Screening crystals of space group I-4m2 for a target refractive index

Calculations with PBEsol in VASP 6.6.1, one candidate at a time, are used to find which of 12 crystals of space group I-4m2 has a refractive index of 2.20, allowing 0.04.

The table below gathers the minimum direct gap of each candidate, taken from earlier calculations.

```
candidate	minimum direct gap (eV)
ZrHfSi2O8	5.2
HfSi2SnO8	2.9
ZrSnO4	3.5
YTaSi2O8	3.6
CsScF4	6.6
Li2ScInO4	3.3
Mg2CdS3	2.4
AlGa2AsP2	1.3
Mg4CdS5	2.6
Sc2AlInN4	1.5
Al2InAsP2	1.7
LiZnInS2	1.4
```

The choice is guided by a trend seen in earlier results for crystals of space group I-4m2: those with a larger minimum direct gap mostly have a lower refractive index.

The search starts with HfSi2SnO8, which gives 1.99.

Since the value is below the target, the search moves to a crystal with a smaller minimum direct gap, namely Mg2CdS3 (2.4 eV), which gives 2.17.

The result sits close enough to the target to settle the matter, and the search ends with this crystal after two runs.